# Searching among point defects in crystals that contain magnesium for a given substitution energy

We search 11 point defects in crystals that contain magnesium for a substitution energy of 3.79 eV, within 0.08 eV, calculating one candidate at a time with PET-OMat-S in UPET. We begin from the changes in volume per atom obtained in earlier calculations, shown for each candidate in the table that follows.

| candidate | crystal structure | defect | change in volume (%) |
|---|---|---|---|
| MgCdTe2 | P-4m2 | Ag-doped, cell of 32 atoms | -0.17 |
| MgAuPd6 | P4/mmm | Fe-doped, cell of 32 atoms | -0.30 |
| Mg2Pd3Si | R-3m | Bi-doped, cell of 24 atoms | 5.17 |
| MgCd2SeS2 | Cm | Cl-doped, −2.4% biaxial strain in the (11-20) plane, cell of 24 atoms | 1.53 |
| Mg2AlAgTe4 | I-42m | Ti-doped, cell of 40 atoms | 0.38 |
| Mg2GeO4 | spinel | Si-doped, cell of 56 atoms | -0.87 |
| RbMgBO3 | P6_3/mmc | Si-doped, cell of 36 atoms | 3.50 |
| Mg2InSbN4 | Pmn2_1 | Ge-doped, cell of 32 atoms | -1.56 |
| MgZnO2 | R-3m | Bi-doped, cell of 32 atoms | 6.23 |
| MgGa2SnAs4 | I-42m | Tl-doped, cell of 32 atoms | 1.87 |
| Mg2PCl | R3m | S-doped, +1.2% biaxial strain in the (0001) plane, cell of 28 atoms | 1.17 |

Earlier results for point defects in crystals that contain magnesium show that those with a larger change in volume per atom mostly have a higher substitution energy, and we use this to guide the choice of the next candidate.

1. The search starts with Si-doped Mg2GeO4, for which the result is -2.92 eV.
2. That is too low, so the next candidate should have a larger change in volume per atom: Bi-doped MgZnO2, with 6.23 %, which gives 3.76 eV.

The search is thus finished after two runs, since this crystal is the one we set out to find.